### Selection among crystals that contain oxygen by shear modulus

Among 11 crystals that contain oxygen, one with a shear modulus of 21 GPa is sought. The tolerance is 2 GPa. Calculations run one by one with SevenNet and SevenNet-l3i5. The following table shows the formation energy for each candidate. The values come from earlier calculations.

\begin{tabular}{lrr}
\hline
candidate & structure & formation energy (eV/atom) \\
\hline
Lu3GaO6 & R3 & -3.158 \\
CaRuSeO2 & P4/mmm & -1.144 \\
MgZn2CdO4 & P1 & -1.612 \\
AlGaIn2S5O & Cm & -0.805 \\
MgSi2SnO7 & C2 & -2.463 \\
LaLuAl2O6 & P2\_1/c & -3.138 \\
SiGeSnPbO8 & P2 & -1.517 \\
CaHf4Zn2SnO12 & Immm & -2.752 \\
YAl2GaO6 & R3 & -2.781 \\
YAlO3 & R32 & -3.080 \\
Mg2Zn2Cd2SO5 & Cm & -1.471 \\
\hline
\end{tabular}

This search draws on earlier results for crystals that contain oxygen. In those, the shear modulus was mostly lower when the formation energy was higher. The next candidate is chosen accordingly.

First, LaLuAl2O6 is calculated. It gives 54 GPa.

The target is lower. Hence MgZn2CdO4 is tried, whose formation energy is higher at -1.612 eV/atom. Its value is 34 GPa.

This is above the target. The next candidate should have a higher formation energy. The choice is CaRuSeO2 (-1.144 eV/atom), which gives 33 GPa.

The value is too high. The search moves to a higher formation energy. For AlGaIn2S5O, with -0.805 eV/atom, the result is 21 GPa.

This result meets the target of 21 GPa. The search ends with this crystal.